We look for the strain along [110] under uniaxial stress at which WMoO6 (P4mm) has a volume per atom of 14.30 Å³. A deviation of up to 0.01 Å³ is accepted. Each run is a PET-OMat-S calculation with UPET 0.3.1. The list of possible settings is fixed: -3.6, -2.4, -1.2 and 0 %. Runs at other settings are not possible.

We start at -1.2 %. The result is 14.20 Å³.

So far the result is too low. From physics, stretching a crystal usually gives it more volume. The next setting is chosen on the side this points to. 0 % gives 14.30 Å³. This value is close enough to the target of 14.30 Å³. The search took two runs.